We have 10 crystals of space group Fm-3m. We want one whose mean nearest-neighbour distance is 2.7075 Å, give or take 0.0400 Å. Candidates are calculated one by one with r2SCAN in VASP.

The table below gives the known mean atomic mass of each candidate.

```
candidate   mean atomic mass (u)
K2ReBr6                    82.65
Cs3ScBr6                   92.31
Rb2PdF6                    43.48
CsRbCd2Br6                 92.26
Rb2AgSbBr6                 88.00
BaCaTi2O6                  36.91
Cs2CuBiBr6                101.78
TiAlBi2O6                  58.88
Cs2AgPCl6                  61.74
ZrGe2SnO6                  45.12
```

Earlier results for crystals of space group Fm-3m show a pattern. Those with a higher mean atomic mass mostly have a larger mean nearest-neighbour distance. This guides our choice. The first candidate is Cs3ScBr6. Its mean nearest-neighbour distance comes out at 3.0438 Å. That is too high. So we pick a crystal with a lower mean atomic mass: K2ReBr6, whose mean atomic mass is 82.65 u. It gives 2.7813 Å. This is above the target. Next comes Cs2AgPCl6, whose mean atomic mass is lower: 61.74 u. It gives 2.7056 Å. That matches 2.7075 Å. The search ends after three runs.